At which strain along [1-100] under uniaxial stress does the volume per atom of In8TeSe4S3 (P3m1) reach 29.08 Å³, within 0.03 Å³? Calculations with r2SCAN+D3(BJ) in VASP 6.6.1 answer this. Settings other than -2, -1, 0, +1 and +2 % are not available.

The search begins at −2 %, giving 28.88 Å³.
The current value is too low. It is known that stretching a crystal usually gives it more volume, so the search moves to 0 % and obtains 29.15 Å³.
The results at −2 % and 0 % bracket the target. A run at −1 %, between them, gives 29.02 Å³.
No setting meets the tolerance. The target 29.08 Å³ lies between the results for −1 % and 0 %, but neither is close enough. The nearest is −1 %, with 29.02 Å³. Linear interpolation reaches the target at about −0.5 %.